To find the strain along [11-20] under uniaxial stress at which MgZnO2 (R3m) has a volume per atom of 11.635 Å³ (within 0.005 Å³), I ran LDA calculations in CP2K. The set of possible settings is fixed: -1.2, 0, +1.2 and +2.4 %.

Starting at +2.4 %, the result is 11.693 Å³. So far the value is too high. The next setting follows from the fact that stretching a crystal usually gives it more volume, which points to 0 %. Its result is 11.632 Å³. That meets the target within the tolerance, and the search ends there.